I searched for the biaxial strain in the (010) plane that gives WMo6 (Fmmm) a mean nearest-neighbour distance of 2.670 Å, accepting a deviation of 0.006 Å. All runs used PET-MAD-S 1.6 with UPET. The available settings are limited to -3, -2, -1 and 0 %, so the answer has to be taken from among these.

At 0 %, the calculation gives 2.737 Å. Because stretching a crystal usually moves its atoms apart, and the current value is too high, the appropriate next step is -2 %. The run there gives 2.683 Å. The last step went the right way but not far enough, so the next run was at -3 %, further on. It gave 2.655 Å. This concludes the search without success. The results for -3 % and -2 % lie on either side of the target of 2.670 Å, and no setting exists between them, but both miss the tolerance. Closest is -2 %, which gives 2.683 Å. Linear interpolation puts the target at approximately -2.5 %.